A hunt through crystals of space group Pm for a target volume per atom

Here the goal is a volume per atom of 22.15 Å³, to within 0.40 Å³, and the candidates are 9 crystals of space group Pm. Using rev-vdW-DF2 in VASP, we calculate them one at a time.

The mean atomic mass of every candidate is already known:

| candidate | mean atomic mass (u) |
|---|---|
| Ge4TeSe3 | 81.9 |
| HfV3Si4 | 55.5 |
| SnPb7Se6S2 | 131.7 |
| MoSn3Te2Se6 | 98.4 |
| W4Te7Se | 142.3 |
| SnPb3Te2Se2 | 144.2 |
| Ge7SnSe5S3 | 69.9 |
| Mo4Se5S3 | 72.9 |
| HfTiTe2Se2 | 106.6 |

Past results for crystals of space group Pm point the way, since a higher mean atomic mass in these crystals has mostly come with a larger volume per atom.

Our first calculation, for SnPb3Te2Se2, gives 31.93 Å³.

The value lies above the target. A crystal with a lower mean atomic mass should help, so Mo4Se5S3 (72.9 u) is next, giving 19.55 Å³.

The linear estimate from the last two results is a mean atomic mass of about 87.9 u. That makes Ge4TeSe3, with 81.9 u, the nearest remaining match, and it gives 24.73 Å³.

After three runs, the search comes up empty. Going by the results so far and the rule that guided the search, the crystal we want should have a mean atomic mass between 72.9 u and 81.9 u, yet none of the remaining candidates falls in that window. The closest result was that of Ge4TeSe3, at 24.73 Å³.